To find where the lattice parameter a of InBP2 (R3m) comes to 3.499 Å, within 0.006 Å, we vary the pressure and calculate each setting with PBEsol in Quantum ESPRESSO. We can compute the crystal only at 0, 1.5, 3, 4.5 and 6 GPa.

Starting at 0 GPa, we get 3.626 Å. So far the result is too high, and physics points the way: pressure usually shortens the lattice parameters. The search therefore tries 1.5 GPa and obtains 3.596 Å. Drawing a straight line through the two latest points puts the target near 6.4 GPa. At 6 GPa, the nearest setting we can use, the value is 3.499 Å. That meets the target of 3.499 Å within the tolerance, so no further runs are needed.

The table below lists every run described above, in the order we carried them out.

```
pressure (GPa),a (Å)
0,3.626
1.5,3.596
6,3.499
```